Calculations with optB88-vdW in SIESTA were used to establish at which pressure the mean nearest-neighbour distance of AuBiH4 (Cmmm) comes to 1.8648 Å, with a tolerance of 0.0009 Å. The runs are restricted to the settings 0, 1, 2 and 3 GPa.

The first run, at 1 GPa, gave 1.8722 Å. As the result is too high and pressure usually brings the atoms closer together, the search was moved accordingly. With 3 GPa, 1.8631 Å was obtained.

Since the target is bracketed by the runs at 1 GPa and 3 GPa, the next run was placed at 2 GPa, giving 1.8675 Å. Between 2 GPa and 3 GPa, two adjacent settings, the target of 1.8648 Å is crossed, but neither result is close enough to it. The nearest value is 1.8631 Å, for 3 GPa. By linear interpolation, the target would be reached at about 2.6 GPa.

A complete list of the runs, in the order in which they were performed, is given in the table below.

| pressure (GPa) | mean nearest-neighbour distance (Å) |
|---|---|
| 1 | 1.8722 |
| 3 | 1.8631 |
| 2 | 1.8675 |